The aim is the strain along [100] under uniaxial stress at which the mean nearest-neighbour distance of In6TeSe2S3 (Cm) comes to 2.599 Å, within 0.001 Å. The runs use PBE+D3(BJ) in the unnamed plane-wave code. Only the settings -3.6, -2.4, -1.2 and 0 % can be computed.

The search starts at 0 %, which gives 2.617 Å. The value so far is too high. Since stretching a crystal usually moves its atoms apart, the next run uses −1.2 %, which gives 2.611 Å. Drawing a straight line through the last two points puts the target near −3.6 %. At −3.6 %, the nearest available setting, the value is 2.599 Å. That result meets the target of 2.599 Å within the tolerance. The search stops after three runs.

Each run mentioned above appears in the table below, earliest first.

```
strain (%),mean nearest-neighbour distance (Å)
0,2.617
-1.2,2.611
-3.6,2.599
```